The task is to find the pressure that brings the maximum zone-centre phonon frequency without LO shift of NbAl2 (I4/mmm) to 326.12 cm⁻¹, within 2.00 cm⁻¹, with PBEsol calculations in VASP. Calculations are available only at 0, 3, 6 and 9 GPa.

A first calculation at 3 GPa gives 340.27 cm⁻¹. With the value too high and only one run so far, a second run at 0 GPa is needed. It yields 327.17 cm⁻¹. This falls within the tolerance, which concludes the search.